The aim is the biaxial strain in the (001) plane at which the strain normal to the plane of C (diamond) comes to 0.630 %, within 0.060 %. The runs use LDA in SIESTA. No setting other than -2, -1, +1 and +2 % can be run.

Starting at −1 %, the value is 0.291 %.

The current value is too low, and a crystal that is stretched in a plane usually gets thinner across it. This points to −2 % as the next setting. It gives 0.595 %. The result lies close enough to 0.630 %, within the tolerance, and the search is complete.